At which biaxial strain in the (0001) plane does the density of Cd4TeSe2S (P3m1) come to 5.43 g/cm³, within a tolerance of 0.01 g/cm³? This is established through calculations with r2SCAN using VASP 6.6.1. Results can be obtained at -1, -0.5, 0, +0.5 and +1 %, and at no other settings.

A first calculation is carried out at 0 % and returns 5.39 g/cm³. It is known that stretching a crystal usually lowers its density. As the value at this stage is too low, the search proceeds to -0.5 %, which gives 5.43 g/cm³. This value lies within the tolerance, and the search concludes.